Search among 16 crystals of space group R3m for a minimum direct gap of 3.516 eV, within 0.100 eV. Method: HSE06+D3(BJ) in VASP, one candidate per run. The crystal structures were relaxed beforehand with PBE. The mean atomic mass of each candidate is already known:

```
candidate  mean atomic mass (u)
AgBiAsI                  129.67
AlInSbAs                  84.62
Si4SnC5                   29.11
ZnCdTe2                  108.25
ZnGeN2                    41.51
ZnCdTeSe                  96.09
Si4PbC5                   37.96
ZnPbTeSe                 119.79
Al2SbP                    51.67
Al2AsP                    39.96
RbK3SeS4                  45.55
Ga5As2P3                  59.14
CdHgTeSe                 129.89
GaAgSbCl                  83.70
RbK3Te4Se                 88.01
AlB3N4                    14.43
```

The choice relies on earlier results for crystals of space group R3m: where the mean atomic mass is higher, the minimum direct gap is mostly smaller. First candidate: Al2SbP. Its minimum direct gap is 1.017 eV. The value is too low. AlB3N4, with a lower mean atomic mass of 14.43 u, comes next and gives 5.414 eV. A straight line through the last two results puts the target at a mean atomic mass of about 30.50 u. Nearest among those left: Si4SnC5 (29.11 u), giving 3.584 eV. With a target of 3.516 eV, this crystal meets the criterion, and no further crystals are needed.